Search over pressure for Mg2C3 (Pnnm). Target density: 2.33 g/cm³ ± 0.01 g/cm³. Method r2SCAN+rVV10, program VASP. The grid of settings is fixed at 0, 3, 6 and 12 GPa, so every run has to use one of these.

At 6 GPa the result is 2.40 g/cm³. As pressure raises the density, a value that is too high calls for a step toward 3 GPa. That run gives 2.33 g/cm³. This result is close enough to 2.33 g/cm³, and the search ends.